### Films with (100) faces that contain oxygen: looking for a chosen ionisation energy

The question now is which of 11 films with (100) faces that contain oxygen has an ionisation energy of 4.370 eV, to within 0.200 eV. I calculate the ionisation energy with PBE in VASP, one candidate at a time. For each candidate the mean nearest-neighbour distance is already available from earlier calculations. I list them here.

```
candidate          crystal structure                   film  mean nearest-neighbour distance (Å)
BeO(100)                    P4_2/mnm                  4.6 Å                                1.553
YTaO4(100)                     I-4m2                  4.0 Å                                1.969
HgWTeO6(100)                 P-42_1m                 10.6 Å                                1.890
NbVO5(100)                    Pmn2_1                  5.6 Å                                1.738
GeSnO4(100)                   Pmn2_1                  9.3 Å                                1.912
YZnAsO(100)                   P4/nmm                  5.9 Å                                2.313
LuTiClO3(100)                   C2/m                  9.5 Å                                2.043
Cd2Sn3O8(100)                   C2/m                 10.6 Å                                2.100
Cs3Na6B3S2O7(100)                  –  9 Å, S at the surface                                1.969
ZrHfTi2O8(100)                 I-4m2                  6.8 Å                                1.869
MgZnO2(100)                     Ama2                  8.2 Å                                1.936
```

Earlier results for films with (100) faces that contain oxygen show that those with a larger mean nearest-neighbour distance mostly have a lower ionisation energy. I use this to guide my choice.

To begin, I calculate NbVO5(100) and obtain an ionisation energy of 7.321 eV. That is too high, so I turn to a crystal with a larger mean nearest-neighbour distance: Cd2Sn3O8(100), at 2.100 Å. It gives 6.348 eV. Since the value lies above the target, I choose a crystal with a larger mean nearest-neighbour distance. This is YZnAsO(100) (2.313 Å), which gives 3.511 eV. After three runs, I have to stop the search here. From the results so far and the rule that guided it, the crystal I want should have a mean nearest-neighbour distance between 2.100 Å and 2.313 Å, but none of the candidates I have not yet tried falls in that range. The closest I came was YZnAsO(100), with 3.511 eV.